## Setting the thickness of a film with (11-20) faces for a given band gap of Cd4Te2SeS (R3m)

For Cd4Te2SeS (R3m), the thickness of a film with (11-20) faces is to be found at which the band gap comes to 1.35 eV, with a tolerance of 0.04 eV. The runs are done with PBEsol in VASP. Runs can be performed at the following settings only: 4.4, 6.6, 8.8 and 11 Å.

At 11 Å, a value of 1.18 eV is found in the first run.

Too low a value was returned by the first run, made at an extreme setting. This left settings on a single side, of which 8.8 Å was taken next. It gave 1.37 eV.

This result is accepted, as it falls within the tolerance of the target. The search required two runs.